Searching crystals that contain lithium for a crystal with a given bulk modulus

For 12 crystals that contain lithium, the bulk modulus is calculated with SevenNet-0 in SevenNet, candidate by candidate, until one reaches 88.5 GPa within 2.0 GPa.

The following table lists the mean nearest-neighbour distance for each candidate, taken from earlier calculations.

```
candidate    structure  mean nearest-neighbour distance (Å)
Li3ZnCo2O6        C2/m                                1.960
Na3LiTa4O12        R32                                2.064
LiAgF2          P4/mmm                                2.322
NaLi3I4          Pm-3m                                3.081
Li3AsO4         I4/mmm                                1.925
Li2Ga2SeS3          C2                                2.358
LiNbS2           P-3m1                                2.507
Li2NbVO6          Amm2                                1.848
Li2Fe2AsP         P4mm                                2.392
Li2Ga2TeS3          C2                                2.385
Li2Zn2PN           R3m                                2.210
Li2InCd        Heusler                                2.896
```

The choice of candidate follows a trend from earlier results for crystals that contain lithium: where the mean nearest-neighbour distance is larger, the bulk modulus is mostly lower.

The first candidate is LiNbS2, with a bulk modulus of 65.3 GPa. To raise the result, the search moves to a smaller mean nearest-neighbour distance, choosing Li2Zn2PN (2.210 Å). Its result is 70.2 GPa. With the value too low, Li3ZnCo2O6 follows, with a smaller mean nearest-neighbour distance of 1.960 Å. It yields 89.7 GPa. The value meets the target 88.5 GPa within the tolerance, so this crystal is the result of the search.